In this example, runs with PBEsol in CP2K 2026.2 are made at different settings of pressure until the density of AlGaAsP (Pmm2) lies within 0.010 g/cm³ of 3.985 g/cm³. For this question, the available settings are 0, 1.5, 3 and 4.5 GPa only.

The search starts at 0 GPa. The result there is 3.843 g/cm³. So far the value is too low. It is known that pressure raises the density. The search therefore moves to 3 GPa, with the result 3.988 g/cm³. This agrees with the target of 3.985 g/cm³ to within the tolerance, which ends the search after two runs.